Matching a wanted electron affinity among films with (110) faces

Which of 11 films with (110) faces has an electron affinity of 2.249 eV, within 0.100 eV? We calculate the electron affinity for one candidate at a time, with PBE in ABINIT 10.8.3. Earlier calculations have already provided the band gap of every candidate:

| candidate | crystal structure | film | band gap (eV) |
|---|---|---|---|
| BP(110) | zinc blende | 11.3 Å | 0.248 |
| LiPN2(110) | I-42d | 9.7 Å | 2.933 |
| ZrSiO4(110) | F-43m | 8.8 Å | 0.908 |
| SiC(110) | zinc blende | 9.3 Å, H-capped | 2.031 |
| SiGe(110) | zinc blende | 9.9 Å, H-capped | 1.119 |
| BN(110) | zinc blende | 3.8 Å | 0.504 |
| AlAs(110) | zinc blende | 8.1 Å | 1.181 |
| LiI(110) | – | 11 Å, I at the surface | 3.588 |
| LiH(110) | rock salt | 8.5 Å | 3.216 |
| AgGaS2(110) | I-42d | 8.2 Å | 1.635 |
| AlP(110) | zinc blende | 7.8 Å | 1.448 |

Among films with (110) faces, a larger band gap has mostly gone with a smaller electron affinity in earlier results, and the choice follows this.

The first calculation, for AlAs(110), gives 4.183 eV.

Above target. The next candidate, LiPN2(110), has a larger band gap of 2.933 eV and gives 3.161 eV.

Too high. We move to a larger band gap and take LiI(110) (3.588 eV), which gives 2.192 eV.

This is the crystal that was looked for, and the search ends.